## Band gap of Ti3SnO8 (C2/m) as a function of biaxial strain in the (001) plane

We search for the biaxial strain in the (001) plane that brings the band gap of Ti3SnO8 (C2/m) to 1.819 eV within 0.006 eV, using PBE in CP2K 2026.2. We relax all structures with LDA before these calculations. The setup permits calculations at -1.2, 0, +1.2 and +2.4 % and at no other settings.

Starting at 0 %, the result is 1.755 eV. That is too low, and one run does not show which way to go, so the second run uses -1.2 %. It gives 1.821 eV. That meets the target of 1.819 eV within the tolerance, and the search stops.